## Finding the biaxial strain in the (001) plane at which CaTiO3 (I4/mcm) reaches a given mean nearest-neighbour distance

The task is to determine at which biaxial strain in the (001) plane the mean nearest-neighbour distance of CaTiO3 (I4/mcm) comes to 2.011 Å within 0.002 Å. Each run is a PBEsol calculation in Quantum ESPRESSO 7.5. The setting cannot be varied freely here, because results can be obtained at -4.5, -3, -1.5 and 0 % and at no other values.

Starting at -1.5 %, we find 2.024 Å. So far the value is too high. Since stretching a crystal usually moves its atoms apart, the next setting should lie on the side that corrects this, and we therefore try -3 %, which gives 2.012 Å. The run at -3 % gives 2.012 Å, which is close enough to 2.011 Å, so the search ends after two runs.